## Matching a desired electronic permittivity among crystals of two elements

One of 11 crystals of two elements is wanted with an electronic permittivity of 4.730, within 0.100. Candidates are calculated one at a time with PBE+D3(BJ)-ATM, using the unnamed code.

For every candidate, the minimum direct gap is known from previous calculations, as the following table shows.

| candidate | structure | minimum direct gap (eV) |
|---|---|---|
| SiO2 | P3_121 | 6.096 |
| As2O3 | P-3m1 | 1.690 |
| AlN | wurtzite | 4.190 |
| GaN | P6_3/mmc | 1.339 |
| GaN | zinc blende | 1.653 |
| TiO2 | P4_2/mnm | 1.866 |
| La2O3 | P-3m1 | 3.966 |
| Y2O3 | P-3m1 | 4.546 |
| AlN | P6_3/mmc | 3.425 |
| GaN | wurtzite | 1.829 |
| GeO2 | rutile | 1.384 |

For crystals of two elements, previous calculations show that those with a larger minimum direct gap usually have a lower electronic permittivity, and the search makes use of this trend.

The search starts with Y2O3, which gives 4.433. The value lies below the target. A smaller minimum direct gap is needed, and AlN (wurtzite), with 4.190 eV, gives 4.513. On a linear estimate from the last two results, the target lies at a minimum direct gap near 3.224 eV. AlN (P6_3/mmc), with 3.425 eV, is the closest of the remaining crystals and gives 4.667. This time the result is 4.667, so AlN (P6_3/mmc) meets the target after three runs.